One candidate at a time, WC calculations in SIESTA give the maximum atomic spin moment of 8 crystals of space group R3 until one reaches 3.64 μB, within 0.05 μB. Known from earlier calculations, the mean nearest-neighbour distance values of the candidates are as follows.

```
candidate	mean nearest-neighbour distance (Å)
MnCoRu2O6	1.932
Ti2FeRuO6	1.941
AlFeBi2O6	2.022
TiFeRuBiO6	2.014
TiFe2BiO6	1.985
Zn4CdCoO6	1.972
Zn4CdCuO6	1.978
Sc2FeRuO6	2.003
```

In earlier results on crystals of space group R3, mean nearest-neighbour distances and maximum atomic spin moments mostly rise together: a larger mean nearest-neighbour distance, a larger maximum atomic spin moment. That guides the choice.

First up: AlFeBi2O6. Result: 3.96 μB. The last result is above the target, so the search moves to a smaller mean nearest-neighbour distance. TiFeRuBiO6, with 2.014 Å, gives 3.61 μB. Done in two runs: this crystal is the one that was looked for.